**Search for a given elastic constant C44 among crystals of two elements**

The question addressed here is which of 11 crystals of two elements has an elastic constant C44 of 44.62 GPa, within 3.00 GPa. The elastic constant C44 is calculated for one candidate at a time with SevenNet-0 in SevenNet. Previous calculations have established the mean nearest-neighbour distance of each candidate, and these values are summarized in the table.

```
candidate    structure  mean nearest-neighbour distance (Å)
InN          rock salt                                2.355
WO3             P4/nmm                                1.887
Al2Mo           I4/mmm                                2.719
Al2Fe5            R-3m                                2.453
K2O                P-3                                2.646
CuIr             P-3m1                                2.613
NbMo         CsCl type                                2.807
SnC        zinc blende                                2.202
MoB3              R-3m                                1.885
LuIr         CsCl type                                2.906
SiSn3            P-4m2                                2.698
```

Prior results for crystals of two elements suggest that the elastic constant C44 is mostly lower where the mean nearest-neighbour distance is larger, and the search makes use of this relation.

The initial candidate, K2O, gives a value of 5.82 GPa. Because this value is below the target, the next calculation concerns SnC, whose mean nearest-neighbour distance is smaller, at 2.202 Å. It returns 98.15 GPa. Joining the last two results by a straight line indicates a mean nearest-neighbour distance of roughly 2.459 Å for the target. The nearest remaining candidate is Al2Fe5 (2.453 Å), which gives 49.33 GPa. The value lies above the target. The next candidate is therefore CuIr, with a larger mean nearest-neighbour distance of 2.613 Å, and its calculation yields 43.20 GPa. This crystal is therefore the one sought, and the search concludes.